The aim is to find the biaxial strain in its plane at which WMoS4 (single layer) has a mean nearest-neighbour distance of 2.44 Å (tolerance 0.01 Å). Calculations were run with PBEsol in VASP. The available settings are limited to 0, +1.5, +3 and +6 %.

The search begins at 0 %, which yields 2.39 Å. It is known that stretching a crystal usually moves its atoms apart. As the value at this point was too low, +3 % was chosen next and returned 2.41 Å. The last two runs, joined by a straight line, point to about +7.5 %. Taking the nearest available setting, +6 %, gives 2.44 Å. The result falls within the tolerance, which completes the search.